At which share of C replaced by Si does the longitudinal speed of sound of C (diamond) come to 8.748 km/s? The tolerance is 0.100 km/s. Runs are done with WC in SIESTA 5.4.2. The available settings are 0, 12.5, 50, 87.5 and 100 %. No others can be run.

First setting 87.5 %. The value comes out as 8.992 km/s. The value lies above the target. A second run at 100 % should show the direction. It gives 8.742 km/s. The value is within the tolerance. The target was 8.748 km/s. Runs made: two runs.